The question was at which pressure the lattice parameter a of MgZnCd2S4 (Pmmm) reaches 3.686 Å, within 0.007 Å. I answered it with PBE calculations in the unnamed plane-wave code. The setup allows runs at 0, 3, 6 and 9 GPa, but not at any other setting.

The first run, at 0 GPa, gave 3.788 Å. With the current value too high, and given that pressure usually shortens the lattice parameters, the sensible next step was 6 GPa. It produced 3.704 Å. Moving further in the same direction, to 9 GPa, gave 3.670 Å. Neither of the adjacent settings 6 GPa and 9 GPa gets within the tolerance, although 3.686 Å lies between what they give. The best of them is 9 GPa, with 3.670 Å. By linear interpolation the target would be reached at about 7.6 GPa, which is not one of the available settings.